# Finding a target formation energy within crystals that contain aluminium

Using SCAN in VASP 6.6.1, I calculate the formation energy of 11 crystals that contain aluminium one at a time until one gives −0.66 eV/atom within 0.09 eV/atom.

The mean nearest-neighbour distance of each candidate is known from earlier calculations and is listed below.

| candidate | structure | mean nearest-neighbour distance (Å) |
|---|---|---|
| GaAl3As4 | Pm-3m | 2.6363 |
| AlGaBi2 | P3m1 | 2.7481 |
| ScAlN2 | R-3m | 2.1128 |
| LiAl2Pd | Heusler | 2.6107 |
| AlPO4 | I-4 | 1.5558 |
| AlGa2SbAs2 | P3m1 | 2.4851 |
| AlGaO3 | I4/mcm | 1.8757 |
| TiAl4 | I4/mmm | 2.7939 |
| AlGa2In3P6 | P31m | 2.4109 |
| ScAlBi2O6 | R3 | 2.0128 |
| AlIr | CsCl type | 2.5648 |

I chose candidates with this in mind: among crystals that contain aluminium, earlier results show that the formation energy is mostly higher where the mean nearest-neighbour distance is larger.

My first calculation is for AlGa2SbAs2 and gives −0.29 eV/atom. To bring the value down, I pick ScAlN2, with a smaller mean nearest-neighbour distance (2.1128 Å), and get −1.79 eV/atom. From a straight line through the last two points, the target should lie at a mean nearest-neighbour distance of about 2.3933 Å. Among the remaining crystals, AlGa2In3P6 at 2.4109 Å is closest. It gives −0.40 eV/atom. I am ending the search without a match. From the results so far and the rule that guided the search, the crystal I want should have a mean nearest-neighbour distance between 2.1128 Å and 2.4109 Å, but none of the untried candidates falls in that range. The closest result was that of AlGa2In3P6, at −0.40 eV/atom.